Goal: find the strain along [001] under uniaxial stress at which VSnSeS3 (P2_1/m) has a density of 4.706 g/cm³, within 0.005 g/cm³. We use PBE+D3(BJ) calculations in the unnamed plane-wave code. Values are available at -1.5, -0.75, 0, +0.75 and +1.5 %. Other settings have no entries.

At +1.5 %, the first run gives 4.632 g/cm³. So far the result is too low. We know that stretching a crystal usually lowers its density. This points to +0.75 %, which gives 4.656 g/cm³. A linear estimate places the target at about -0.81 %. So the next run is at -0.75 %, which gives 4.703 g/cm³. The target is met within the tolerance. The search ends after three runs.